## Searching crystals with the cubic perovskite structure that contain iodine for a target density

The aim is to identify one of 9 crystals with the cubic perovskite structure that contain iodine with a density of 4.2 g/cm³, accurate to 0.1 g/cm³, and PBEsol calculations in GPAW are carried out candidate by candidate. The following table records the mean atomic mass, already known for every candidate.

```json
[
  {"candidate": "KSnI3", "mean atomic mass (u)": 107.7},
  {"candidate": "TlPbI3", "mean atomic mass (u)": 158.5},
  {"candidate": "CsPbI3", "mean atomic mass (u)": 144.2},
  {"candidate": "CsCdI3", "mean atomic mass (u)": 125.2},
  {"candidate": "RbSnI3", "mean atomic mass (u)": 117.0},
  {"candidate": "CsSrI3", "mean atomic mass (u)": 120.2},
  {"candidate": "NaPbI3", "mean atomic mass (u)": 122.2},
  {"candidate": "CsSnI3", "mean atomic mass (u)": 126.5},
  {"candidate": "RbGeI3", "mean atomic mass (u)": 107.8}
]
```

Earlier results for crystals with the cubic perovskite structure that contain iodine point to a common trend: where the mean atomic mass is higher, the density is mostly higher as well. This relation guided the choice of candidates.

Beginning with KSnI3, one obtains a density of 3.9 g/cm³. Because the last value is too low, RbSnI3 is chosen next for its higher mean atomic mass of 117.0 u, yielding 4.2 g/cm³. The crystal thus satisfies the requirement, and the search concluded after two runs.